# Band gap among crystals that contain silver

Our aim was to find a candidate among 13 crystals that contain silver with a band gap within 0.080 eV of 2.006 eV. The calculations were done one crystal at a time in VASP with BEEF-vdW.

We start from the mean nearest-neighbour distances of the candidates, which were calculated before:

<table>
<tr><th>candidate</th><th>mean nearest-neighbour distance (Å)</th></tr>
<tr><td>AgHgSI (Pmma)</td><td>2.6383</td></tr>
<tr><td>InTlAg2S4 (I-4)</td><td>2.5523</td></tr>
<tr><td>AgPtMo6 (Pm-3)</td><td>2.5777</td></tr>
<tr><td>MgCuAgSiSe4 (I-4)</td><td>2.4280</td></tr>
<tr><td>ZrAlAgTe4 (I-4)</td><td>2.7108</td></tr>
<tr><td>ScAgO2 (R-3m)</td><td>2.1233</td></tr>
<tr><td>AlAgS2 (I-42d)</td><td>2.3600</td></tr>
<tr><td>AgAuBi8 (C222)</td><td>3.0409</td></tr>
<tr><td>AlAgSnTe4 (I-4)</td><td>2.7226</td></tr>
<tr><td>Al2CuAgTe4 (I-4)</td><td>2.6796</td></tr>
<tr><td>AlAgTe2 (I-42d)</td><td>2.7127</td></tr>
<tr><td>AlAgO2 (R-3m)</td><td>1.9946</td></tr>
<tr><td>Y2CuAgO4 (P-6m2)</td><td>2.0578</td></tr>
</table>

To pick candidates, we used a trend from earlier results for crystals that contain silver. There, a larger mean nearest-neighbour distance mostly comes with a smaller band gap.

1. First we calculated AlAgTe2: 1.106 eV.
2. That falls short of the target. Moving to a smaller mean nearest-neighbour distance, we tried AlAgS2 at 2.3600 Å, which gives 2.049 eV.

This matches 2.006 eV within the tolerance, so the search is over.